## Setting the density of LiZnFe2As2 (P4mm) through the strain along [001] under uniaxial stress

I looked for the strain along [001] under uniaxial stress at which the density of LiZnFe2As2 (P4mm) reaches 6.395 g/cm³, within 0.005 g/cm³, by calculating it with PBE in GPAW 26.7.0. Only -1, 0, +1 and +2 % can be used as settings.

At +2 %, the first calculation yields 6.328 g/cm³.

I found the value to be too low. As stretching a crystal usually lowers its density, the next setting to try was 0 %, and it gave 6.392 g/cm³. That is close enough to the target of 6.395 g/cm³, and no further runs were needed.